The task: find, among 13 crystals of space group P-6m2, a crystal whose formation energy equals -2.4102 eV/atom to within 0.0900 eV/atom. PBEsol calculations in the unnamed plane-wave code handle one candidate at a time. For each candidate, the mean atomic mass is already known:

```
candidate    mean atomic mass (u)
Zr3HfNb4N8                  58.49
TiRuWC                      86.20
Sc2AgAuO4                   57.34
InCu6Sn                     76.85
Ta7NbN8                     91.98
Ta3VN4                      81.23
ZrPd6Si3Ge3                 79.38
LaCeCu2Sn2                 107.26
MgIn2SnO6                   46.86
Nb4Se3S                     80.07
ScAlGa2O6                   30.74
KIn2TlC2                    82.86
NaBiS2                      74.02
```

Earlier results for crystals of space group P-6m2 show that those with a higher mean atomic mass mostly have a higher formation energy. We use this to guide the choice.

1. We start with Nb4Se3S, which gives -0.7986 eV/atom.
2. We need a lower mean atomic mass and take MgIn2SnO6, with 46.86 u. It returns -1.7155 eV/atom.
3. The value lies above the target, so the next candidate has a lower mean atomic mass: ScAlGa2O6 at 30.74 u, giving -2.4606 eV/atom.

That matches the target -2.4102 eV/atom within the tolerance, and the search stops at this crystal after three runs.